Calculations with r2SCAN in the unnamed code are used to search 10 crystals that contain silver for one with an elastic constant C12 of 80.2 GPa, within 2.0 GPa. Only one candidate is calculated at a time. The table below lists the formation energy of the candidates, taken from earlier calculations.

| candidate | formation energy (eV/atom) |
|---|---|
| Ca2GaAgSe4 (I-42m) | −1.243 |
| InCuAg2 (I-4m2) | 0.028 |
| Al3Ag (I4/mmm) | 0.063 |
| K2AlAgCl6 (Fm-3m) | −1.749 |
| InAg2Au (P-6m2) | 0.013 |
| ScAg (CsCl type) | −0.288 |
| AgMo3 (Cu3Au type) | 0.445 |
| TiAlAg (P3m1) | −0.040 |
| Ag2AuSn (P-6m2) | 0.103 |
| Ag2AuSn (P3m1) | 0.104 |

Among crystals that contain silver, a higher formation energy has mostly been found to go with a higher elastic constant C12. The choice of candidates is guided accordingly. InAg2Au is calculated first. The result is 77.0 GPa. As the result is too low, Al3Ag is taken next, its formation energy of 0.063 eV/atom being higher. The calculation gives 63.0 GPa. Against expectation, Al3Ag has taken the search further from the target. Thus the formation energy alone does not decide the outcome, and further candidates must be tried. A value below the target calls for a crystal with a higher formation energy. The choice falls on Ag2AuSn (P3m1) (0.104 eV/atom), which yields 79.7 GPa. The crystal sought has thus been found, after three runs.